Finding the strain along [0001] under uniaxial stress that gives SiC (R3m) a chosen birefringence

The question is at which strain along [0001] under uniaxial stress the birefringence of SiC (R3m) reaches 0.08, within 0.01. We answer it with r2SCAN calculations in the unnamed plane-wave code. No settings other than -2, -1, 0, +1 and +2 % can be used for a run.

We begin with 0 %, which yields 0.05.

The result lies below the target. Since one run gives no direction, we probe at -1 % and get 0.03.

The last step went the wrong way. We turn around and try +1 %, on the other side. It gives 0.06.

From a linear estimate through the two most recent runs, the target should lie at about +2.3 %. The next run is at +2 %, the nearest available setting, and gives 0.08.

Since this value is within the tolerance, we stop here, after four runs.

The table that follows records each run in turn, in the order of execution.

| strain (%) | birefringence, extraordinary less ordinary index |
|---|---|
| 0 | 0.05 |
| -1 | 0.03 |
| 1 | 0.06 |
| 2 | 0.08 |